I want to find which of the 9 crystals that contain tellurium reaches a density of 6.4 g/cm³, within 0.1 g/cm³. To answer this I calculate one candidate at a time with PBEsol in the unnamed plane-wave code. Known values of the mean atomic mass for all candidates:

```
candidate	structure	mean atomic mass (u)
Zn3HgTe4	P-43m	113
LaTe	rock salt	133
Mg4Cd4TeSe3S4	Imm2	65
Mg2ZnHgTe3S	Cm	91
Mg8Te3Se4S	R-3m	58
InAuTe2	R3m	142
Hg5Te4Se	R3m	159
Ru4Te5Se3	R3	107
Zn2CdHg3Te6	P1	134
```

My choice follows a trend from earlier results for crystals that contain tellurium: a higher mean atomic mass mostly means a higher density. Starting with Mg4Cd4TeSe3S4, I obtain a density of 4.1 g/cm³. That is too low, so the next candidate should have a higher mean atomic mass. I chose Zn3HgTe4, whose mean atomic mass is 113 u. It gives 6.4 g/cm³. That matches the target of 6.4 g/cm³, and the search ends after two runs.